For Al3GaO6 (R3), find the strain along [11-20] under uniaxial stress at which the mean nearest-neighbour distance comes to 1.8740 Å within 0.0005 Å. Each run is a calculation with PBEsol in VASP. Results can be obtained for -2, -1, 0, +1 and +2 %, and for no other settings.

The first run, at 0 %, gives 1.8731 Å. Known from physics: stretching a crystal usually moves its atoms apart. With the current value too low, the search moves to +1 % and obtains 1.8743 Å. Since this lies within the tolerance of the target value, no further runs are needed. Between the runs, an interpolation gives about +0.75 % for exactly 1.8740 Å.